Task: find the biaxial strain in the (0001) plane at which AlGaO3 (R3m) has a strain normal to the plane of -1.19 % (tolerance 0.20 %). Method: PBE+D3(BJ), in VASP. Runs can be made only at -1, -0.5, +0.5 and +1 %.

First run, at -0.5 %: 1.04 %. The value is too high. Given that a crystal that is stretched in a plane usually gets thinner across it, the appropriate next setting is +0.5 %. The run with +0.5 % gives -1.27 %. The result lies within the tolerance around the target -1.19 %. The search stops after two runs.